Let's find the strain along [001] under uniaxial stress at which the minimum direct gap of Al3BP2N2 (P-4m2) hits 0.83 eV, within 0.01 eV. We use GPAW with r2SCAN for each run. The settings we can run are 0, +0.8, +1.6 and +2.4 %, and those are the only ones available to us.

First we try +0.8 %. The result is 0.77 eV. The result is too low, and we need a second point to know which way to move. At +1.6 % we get 0.72 eV.

From the last two runs, a linear estimate says about -0.16 %. We go to 0 %, as close as we can get, and the result is 0.83 eV. That is within the tolerance of the target, so the search ends here.